Tuning of GeSnO4 (Cmmm) toward a target mean nearest-neighbour distance by means of the shear strain between [001] and [010]

For GeSnO4 (Cmmm), the shear strain between [001] and [010] is sought at which a mean nearest-neighbour distance of 1.9455 Å is obtained, with a tolerance of 0.0007 Å. All runs were carried out with MACE-MPA-0 in MACE 0.3.16. The settings accessible to the calculations are restricted to 0, +1.8, +3.6 and +5.4 %.

The first calculation, at 0 %, gives 1.9503 Å.

With the first run placed at the extreme setting and its value too high, all remaining candidates lay on one side. Of these, +1.8 % was calculated next and yielded 1.9455 Å. This result meets the target within the tolerance. The search was accordingly concluded, two runs having been made in all.